For Zn4SeS3 (Amm2), the band gap depends on the share of Zn replaced by Mg. The aim is to find the setting that gives 2.681 eV within a tolerance of 0.030 eV, and HSE06@PBE calculations in GPAW 26.7.0 are used for this. Prior to these calculations, each crystal structure was relaxed with PBE. Only a limited set of settings is available for the calculations, namely 0, 25, 50 and 75 %.

The first run, at 75 %, gives 3.372 eV. A result that is too high was obtained at the extreme setting used first. Hence only the settings on the remaining side need be considered. With 25 %, the value 2.873 eV is found. A straight line through the last two runs reaches the target at about 6 %. The nearest available setting is 0 %, which gives 2.696 eV. This value is accepted, as it lies within the tolerance of the target.